## Finding the biaxial strain in the (001) plane that gives SiGe4Sn3 (Cm) the wanted mean nearest-neighbour distance

This entry tracks the search for the biaxial strain in the (001) plane that brings the mean nearest-neighbour distance of SiGe4Sn3 (Cm) to 2.5358 Å, within 0.0009 Å, using WC calculations in SIESTA 5.4.2. The available runs cover -1, -0.5, 0, +0.5 and +1 %, and nothing in between or beyond.

The first run, at 0 %, gives 2.5313 Å. So far the result is too low. We know that stretching a crystal usually moves its atoms apart, so the search moves to +0.5 %. That run gives 2.5355 Å. That result is within the tolerance, which ends the search.